Screening crystals that contain germanium for a target transverse speed of sound

Goal: find one of 14 crystals that contain germanium with a transverse speed of sound of 4.6 km/s, within 0.1 km/s. Candidates are calculated one by one with PET-MAD-S 1.6 in UPET. The following table gives the known mean nearest-neighbour distance of the candidates. All values are from earlier calculations.

| candidate | mean nearest-neighbour distance (Å) |
|---|---|
| GeSnTeSe (R3m) | 2.828 |
| MgGeO3 (R-3) | 1.896 |
| ZnCu2GeSe4 (Aem2) | 2.404 |
| Mg2Ge (antifluorite) | 2.757 |
| SiGe (wurtzite) | 2.402 |
| Ru2SiGe (Heusler) | 2.565 |
| GeSn2Pb (Pmm2) | 2.756 |
| Hf4Si3Ge (P2/m) | 2.702 |
| PdPtGe (Amm2) | 2.520 |
| Si9Ge (Cm) | 2.359 |
| GaGeSn2 (Cm) | 2.724 |
| BaGaGeF (P4/nmm) | 2.635 |
| Si4GeSn (C222) | 2.424 |
| Si3Ge4Pb (Cm) | 2.443 |

For crystals that contain germanium, earlier results link the two properties. Those with a larger mean nearest-neighbour distance mostly have a lower transverse speed of sound. The next candidate is chosen on this basis.

First candidate: ZnCu2GeSe4. Result: 2.2 km/s.

Too low. We pick a candidate with a smaller mean nearest-neighbour distance, MgGeO3 (1.896 Å). The result is 4.6 km/s.

This is the one that was looked for. The search stops after two runs.